### A crystal with the wanted effective hole mass among crystals that contain germanium

Task: among 12 crystals that contain germanium, locate one whose effective hole mass lies within 0.1 mₑ of 0.6 mₑ. Each candidate gets its own rSCAN calculation in GPAW 26.7.0. Before these calculations, another method, r2SCAN, relaxes the crystal structures.

For each candidate, the band gap is already known from earlier calculations. The table collects these values.

| candidate | structure | band gap (eV) |
|---|---|---|
| Na2GeS3 | Cmc2_1 | 2.868 |
| CsGeI3 | R3m | 1.129 |
| Al2GeSe | I-42d | 1.528 |
| Mn2Cu4SiGeS8 | Pm | 0.899 |
| KGeI3 | R3m | 1.271 |
| Li2MoGeO6 | R-3 | 2.610 |
| Si2GeSnO8 | Imm2 | 3.426 |
| NaAgGeS3 | P2_1 | 1.821 |
| Si2Ge3Sn | Cm | 0.402 |
| TiSiGeO6 | P2 | 4.714 |
| CsKGe2I6 | R3m | 1.180 |
| Hf3Ge3N8 | P-6 | 2.039 |

The choice follows a trend from earlier results: in crystals that contain germanium, the band gap and effective hole mass mostly rise together, so a larger band gap points to a larger effective hole mass.

We start with Hf3Ge3N8 and get 1.4 mₑ. Above target, so a smaller band gap is next: Mn2Cu4SiGeS8 (0.899 eV) gives 0.6 mₑ. This crystal is the one the search looks for, so it stops here.